The question is which of 8 crystals of two elements has an effective electron mass of 0.315 mₑ, within 0.010 mₑ. The effective electron mass is calculated with vdW-DF-C09 in SIESTA 5.4.2, one candidate at a time. Each crystal structure was first relaxed with PBEsol. The present values were calculated afterwards.

The minimum direct gap of each candidate is known from earlier calculations. The values are listed below.

```
candidate  structure  minimum direct gap (eV)
B6P             R-3m                    2.478
ZnS           P6_3mc                    2.395
Rb2S            Pnma                    2.058
K2S             Pnma                    2.394
SiC              R3m                    2.909
Na2S            Pnma                    2.231
Cs2S            Pnma                    2.245
Li2S            Pnma                    4.057
```

The choice of candidates relies on earlier results for crystals of two elements. There, the effective electron mass mostly rises with the minimum direct gap. Those with a larger minimum direct gap mostly have a larger effective electron mass.

The first calculation is for Li2S. The result is 0.803 mₑ. The value lies above the target. So the next candidate should have a smaller minimum direct gap. B6P is chosen, at 2.478 eV. Its result is 0.379 mₑ. By a straight line through the last two points, the target needs a minimum direct gap of about 2.240 eV. Of the remaining crystals, Cs2S is closest with 2.245 eV. It yields 0.290 mₑ. The result falls short. The search moves to a larger minimum direct gap. The candidate is K2S, at 2.394 eV. The result is 0.314 mₑ. This is the crystal looked for. The search concludes.